The objective is to find, among 17 crystals of three elements, a crystal whose Debye temperature is 967 K within 30 K. Each candidate is calculated separately with LDA in VASP 6.6.1.

Earlier calculations provide the mean nearest-neighbour distance for each candidate. These values are given in the following table.

```
candidate                  mean nearest-neighbour distance (Å)
Sc2VN3 (P-3m1)                                           2.126
Zr3HfO8 (C222)                                           2.046
AlNi4Ge3 (Im-3m)                                         2.496
In4PN3 (P-43m)                                           2.214
HfSiO4 (I-4m2)                                           1.818
Zn3HgSe4 (P-43m)                                         2.450
Ti3NiSi8 (Pm-3m)                                         2.320
PbZrO3 (cubic perovskite)                                2.227
TiPbO4 (Cmmm)                                            1.980
SrZrO3 (cubic perovskite)                                2.221
B2AsN (P-4m2)                                            1.760
Mg3ZnSe4 (P4/mmm)                                        2.649
NaPF4 (R-3m)                                             2.050
AlCuRh2 (P4/mmm)                                         2.535
MgZn2Se3 (Imm2)                                          2.436
ZnSiN2 (P3m1)                                            1.770
ScInN2 (Pmmn)                                            2.222
```

The selection relies on a trend seen in earlier results for crystals of three elements: those with a larger mean nearest-neighbour distance mostly have a lower Debye temperature.

1. The first candidate is Zn3HgSe4, whose Debye temperature comes out as 234 K.
2. Since the result falls short of the target, the next candidate should have a smaller mean nearest-neighbour distance. This is B2AsN (1.760 Å), which gives 950 K.

The crystal sought has thus been found after two runs.